Locating a prescribed work function among films that contain cadmium

Among 16 films that contain cadmium, a crystal is sought whose work function lies within 0.06 eV of 4.46 eV. The work function is obtained candidate by candidate from PBEsol calculations in VASP. For each candidate, the mean nearest-neighbour distance has been determined in earlier calculations. These values are as follows.

```
candidate           crystal structure                     film  mean nearest-neighbour distance (Å)
CdPtPb(110)              half-Heusler                    4.6 Å                               2.7125
ZnCdPt2(110)                   P4/mmm                    4.1 Å                               2.6896
Mg2Al3CdCu2(001)                    –  14 Å, Cd at the surface                               2.5582
CdAu(11-20)                      R-3m                    6.0 Å                               2.7363
CdO(110)                    rock salt                   11.7 Å                               2.3000
Cd2Au3(001)                      C2/m                   14.2 Å                               2.7996
Li5Cd2Pd7(11-20)                    –  10 Å, Cd at the surface                               2.5868
Li10Cd5Ag3Au2(100)                  –  11 Å, Au at the surface                               2.7203
Al2Cd(100)                       Immm                    4.3 Å                               2.9010
CdPdO3(010)                        Cc                    7.1 Å                               1.9583
LiCdAg2(110)                  Heusler                    9.1 Å                               2.7715
CaCd3(111)                 Cu3Au type                    5.3 Å                               3.1670
CdSe(110)                   rock salt                   16.0 Å                               2.7301
MgZnCdO3(100)                  P2_1/m                   16.4 Å                               2.1047
TiCd(100)                      P4/nmm                    5.7 Å                               2.7448
Y3Zn2CdPt3(110)                     –   8 Å, Zn at the surface                               2.8140
```

Within films that contain cadmium, earlier results suggest that the work function is mostly smaller where the mean nearest-neighbour distance is larger. The candidates are chosen with this in mind. The first candidate is CaCd3(111), whose work function comes out as 3.62 eV. The result lies below the target. Accordingly, Cd2Au3(001) was selected, whose mean nearest-neighbour distance of 2.7996 Å is smaller. Its calculation yielded 4.47 eV. The result matches the target of 4.46 eV, so this is the crystal that was looked for.